**Adjusting pressure to reach a target volume per atom in MgCdS2 (R-3m)**

The aim is to find the pressure at which the volume per atom of MgCdS2 (R-3m) reaches 17.1 Å³, within 0.1 Å³, using PBE+D3(BJ) calculations in GPAW 26.7.0. The available settings are 0, 4, 8 and 12 GPa, and runs at settings in between are not possible.

At 0 GPa, the first result is 18.5 Å³. The value so far is too high. Because pressure lowers the volume per atom, the next run uses 4 GPa, which gives 17.7 Å³. Using a straight line through the two latest results gives about 7.0 GPa, and the run at 8 GPa, the nearest setting, gives 17.1 Å³. With this result inside the tolerance, no further runs are needed.

For reference, all runs carried out so far are collected here in the order they were made.

```
pressure (GPa)  volume per atom (Å³)
0                               18.5
4                               17.7
8                               17.1
```